The question was which of 11 single layers had an electron affinity of 2.3 eV, within 0.1 eV. The electron affinity was calculated with PBE+D3(BJ) in VASP, one candidate at a time. The calculations started from structures that had already been relaxed with PBEsol.

The band gap of each candidate was known from earlier calculations and is listed in the following table.

```json
[
  {"candidate": "BaSrI2F2", "band gap (eV)": 4.46},
  {"candidate": "Bi2Se3", "band gap (eV)": 1.19},
  {"candidate": "MgCdCl4", "band gap (eV)": 4.46},
  {"candidate": "BaIF", "band gap (eV)": 4.32},
  {"candidate": "As2Se3", "band gap (eV)": 0.75},
  {"candidate": "In2Se3", "band gap (eV)": 1.29},
  {"candidate": "BiAsN2F2", "band gap (eV)": 2.44},
  {"candidate": "BiSbN2F2", "band gap (eV)": 1.89},
  {"candidate": "BiPN2F2", "band gap (eV)": 2.67},
  {"candidate": "SrIF", "band gap (eV)": 4.62},
  {"candidate": "Sb2Se3", "band gap (eV)": 0.78}
]
```

Earlier results for single layers had shown that those with a larger band gap mostly had a smaller electron affinity, and this guided the choice.

1. A first calculation, for As2Se3, gave an electron affinity of 4.3 eV.
2. Too high a value led to BaIF, whose band gap of 4.32 eV was larger. The calculation gave 2.5 eV.
3. As the value was above the target, BaSrI2F2 was calculated next, having a larger band gap, 4.46 eV. It gave 2.3 eV.

With this, the crystal in question had been found, and the search concluded.